### Target density: a search across crystals of space group Pm-3m

The aim of this search is a density of 5.9 g/cm³ within 0.1 g/cm³ among 9 crystals of space group Pm-3m. The density of each candidate was calculated individually with vdW-DF-C09 in SIESTA 5.4.2.

The mean atomic mass of each candidate is already known and is listed in the following table.

<table>
<tr><th>candidate</th><th>mean atomic mass (u)</th></tr>
<tr><td>Zn3SbAs</td><td>79</td></tr>
<tr><td>Sc3CuO</td><td>43</td></tr>
<tr><td>HfTi3N4</td><td>47</td></tr>
<tr><td>Cd3SbAs</td><td>107</td></tr>
<tr><td>ZrTi3N4</td><td>36</td></tr>
<tr><td>Mg3VO4</td><td>23</td></tr>
<tr><td>Ca3SiO</td><td>33</td></tr>
<tr><td>Ti3CrN4</td><td>31</td></tr>
<tr><td>CaSn3Se4</td><td>89</td></tr>
</table>

Among crystals of space group Pm-3m, a higher mean atomic mass has mostly gone with a higher density in earlier results, and I chose candidates accordingly.

Starting with Ti3CrN4, I obtain 5.7 g/cm³. Since the result falls short of the target, the next candidate has a higher mean atomic mass. I took ZrTi3N4 (36 u) and obtained 6.0 g/cm³. This crystal is therefore the one I was looking for.